The biaxial strain in the (010) plane is varied until the volume per atom of Ti3Cr3S (Cm) comes to 13.33 Å³, within 0.03 Å³. The runs use LDA in Quantum ESPRESSO. The search is limited to the settings 0, +0.8, +1.6 and +2.4 %, since runs are possible there and nowhere else.

The first run, at 0 %, gives 13.17 Å³. So far the result is too low. It is known that stretching a crystal usually gives it more volume. This points to +0.8 % as the next setting, which gives 13.28 Å³. The change was in the right direction but too small. Continuing to +2.4 % gives 13.53 Å³. The target lies between the results at +0.8 % and +2.4 %, so the next run is at +1.6 %, between them. It gives 13.41 Å³. No available setting meets the target. The neighbouring settings +0.8 % and +1.6 % give results on either side of 13.33 Å³, but both miss the tolerance. Closest is +0.8 %, at 13.28 Å³. Linear interpolation puts the target at about +1.11 %.

Below is a summary of all the runs, kept in the order in which they were done.

```
strain (%),volume per atom (Å³)
0,13.17
0.8,13.28
2.4,13.53
1.6,13.41
```